Which of 9 films that contain silicon has a minimum direct gap of 4.44 eV, within 0.10 eV? We answer this by calculating the minimum direct gap of one candidate after another with r2SCAN in the unnamed code. Earlier calculations give the mean nearest-neighbour distance for every candidate, as listed in the following table.

\begin{tabular}{lrrr}
\hline
candidate & crystal structure & film & mean nearest-neighbour distance (Å) \\
\hline
AlSiP3(001) & Pnma & 9.1 Å & 2.242 \\
MgSiO3(001) & C2/m & 16.7 Å & 1.690 \\
Ag2SiSe3(010) & Cmc2\_1 & 10.8 Å & 2.360 \\
CdSiN2(010) & Pna2\_1 & 10.0 Å & 1.835 \\
CdSiP2(110) & I-42d & 6.0 Å & 2.281 \\
Li2SiO3(110) & Cmc2\_1 & 13.7 Å & 1.696 \\
Sc2TiSiO7(010) & Cm & 8.7 Å & 1.768 \\
Si2GeC(11-20) & P3m1 & 6.8 Å & 1.983 \\
Si2N2O(110) & Cmc2\_1 & 9.4 Å & 1.646 \\
\hline
\end{tabular}

Earlier results for films that contain silicon show that those with a larger mean nearest-neighbour distance mostly have a smaller minimum direct gap. This guides the choice of candidates.

The calculation begins with MgSiO3(001) and yields 3.48 eV. This is below the target, so a crystal with a smaller mean nearest-neighbour distance is next: Si2N2O(110), with 1.646 Å. It gives 4.44 eV. It is the crystal that was looked for, and the search ends here.